## Matching a prescribed Young's modulus within crystals that contain selenium

Which of 9 crystals that contain selenium has a Young's modulus of 37 GPa, to within 4 GPa? The Young's modulus is obtained candidate by candidate from PET-OMat-S calculations in UPET. From earlier calculations, the candidates have the following values of volume per atom.

```
candidate          volume per atom (Å³)
BiSb3Te5Se (Cm)                   35.07
Sc5As4Se (I4/m)                   20.65
Ba3Te2Se (P-6m2)                  42.14
BeSe (wurtzite)                   17.39
NiPdTe2Se2 (P2/m)                 22.09
Sn2Bi2Se5 (Cm)                    30.53
Hg8Se3S5 (P3m1)                   28.40
MgCd7Se8 (P3m1)                   29.53
Mn2NiSeS2 (P3m1)                  15.52
```

Earlier results for crystals that contain selenium show that those with a larger volume per atom mostly have a lower Young's modulus. This trend guides the choice of candidates.

Calculated first, NiPdTe2Se2 has a Young's modulus of 60 GPa. As the result exceeds the target, the next candidate has a larger volume per atom. This is Hg8Se3S5, at 28.40 Å³, which gives 42 GPa. The last two results, taken on a straight line, point to a volume per atom of about 30.15 Å³. The closest remaining crystal, Sn2Bi2Se5 with 30.53 Å³, gives 41 GPa. The result matches the target of 37 GPa within the tolerance, so this is the crystal that was looked for.